The question was which of 10 crystals that contain phosphorus reaches an effective hole mass of 0.29 mₑ within 0.01 mₑ, and we answered it by calculating one candidate at a time with LDA in Quantum ESPRESSO 7.5.

Earlier calculations give the minimum direct gap of each candidate, listed below.

```
candidate    structure  minimum direct gap (eV)
B3AsP2           I-4m2                    0.997
Ga2AsP           P-4m2                    1.095
Al2Ga2InP5        Imm2                    1.367
Al5As3P2           R3m                    2.123
Al2AsP           P-4m2                    1.307
PNO         I2_12_12_1                    5.518
Al3As2P          I-4m2                    1.685
B6Sb5P            P3m1                    0.691
B2AsP            P-4m2                    0.761
CaMg2PN         P4/mmm                    0.328
```

For crystals that contain phosphorus, earlier results show a larger effective hole mass mostly where the minimum direct gap is larger, so this trend guides the search. A first calculation for Al2Ga2InP5 yields an effective hole mass of 0.25 mₑ. The result is under the target, so the next choice was Al3As2P, with its larger minimum direct gap of 1.685 eV. It gives 0.27 mₑ. A linear estimate from the last two results points to a minimum direct gap of about 2.003 eV. Among those left, Al5As3P2 (2.123 eV) is closest, with a result of 0.28 mₑ. With this the target of 0.29 mₑ is met within the tolerance, and this crystal is the answer.